The biaxial strain in the (001) plane is sought at which the volume per atom of Nb3W3C2N4 (Cm) comes to 10.470 Å³ (tolerance 0.020 Å³). Method: r2SCAN in VASP. Only the settings 0, +0.75, +1.5 and +2.25 % are available for runs.

The run at +2.25 % comes out at 10.789 Å³. Stretching a crystal usually gives it more volume. With the value too high, the search moves to +1.5 %, which gives 10.678 Å³. A linear estimate puts the target at about +0.09 %, so 0 % is next and gives 10.461 Å³. This matches 10.470 Å³ within the tolerance. The search ends after three runs.